### Share of As replaced by P needed for a given lattice parameter a in CdSnAs2 (I-42d)

For CdSnAs2 (I-42d), the aim is to locate the share of As replaced by P at which the lattice parameter a equals 6.1470 Å within 0.0100 Å. The runs below were done with PBE in the unnamed code. Calculations for this entry are available only at 0, 25, 50, 75 and 100 %.

The first run, at 100 %, gives 5.9788 Å. The opening run sat at the end of the available range and fell short of the target. Only one direction is left to try, so 50 % follows, with a result of 6.0880 Å. By a linear estimate from the last two runs, the target should lie near 23 %. Using the closest available setting, 25 %, gives 6.1521 Å. The result lies within the allowed deviation from the target, so the search ends after three runs.

The following table gathers all of these runs in the order in which they were carried out.

```
share replaced (%)   a (Å)
100                 5.9788
50                  6.0880
25                  6.1521
```